# Tuning the minimum direct gap of LiO (P6_3/mmc) by pressure

The aim of this search is to find the pressure at which the minimum direct gap of LiO (P6_3/mmc) reaches 2.21 eV, within 0.01 eV. Each setting is checked by a calculation with PBEsol in Quantum ESPRESSO 7.5. The available settings are 0, 1.5, 3, 4.5 and 6 GPa, and runs at any other setting are not possible.

Starting at 3 GPa, the workflow obtains 2.19 eV. Because the result is too low and one run cannot tell which way to go, 4.5 GPa is tried as a second setting, giving 2.21 eV. Since the result falls inside the tolerance, the search is complete after two runs.